At what biaxial strain in the (100) plane does the density of TiGa3 (I4/mmm) reach 6.71 g/cm³, within 0.01 g/cm³? Calculations with PBE in CP2K answer this. Each run must use one of the listed settings. These are -0.8, 0, +0.8 and +1.6 %.

Run one is at 0 %. It yields 6.65 g/cm³. Our value is too low. Because stretching a crystal usually lowers its density, the search moves toward -0.8 %. That run gives 6.72 g/cm³. Close enough. The target of 6.71 g/cm³ is reached, and the search ends after two runs.